The question was at which pressure the density of NdNi3C (Pm-3m) reaches 8.84 g/cm³, within 0.02 g/cm³. We answered it with SevenNet-l3i5 calculations in SevenNet 0.13.0. The possible settings were 0, 1.5, 3, 4.5 and 6 GPa, and runs were restricted to these.

Starting at 0 GPa, we obtained 8.56 g/cm³.

Because pressure raises the density and the last result was too low, the next setting followed directly: 3 GPa. Its run gave 8.75 g/cm³.

The last two runs, joined by a straight line, pointed to about 4.4 GPa. The next run was at 4.5 GPa, the nearest available setting, and gave 8.84 g/cm³.

This was within the tolerance, so the search ended after three runs.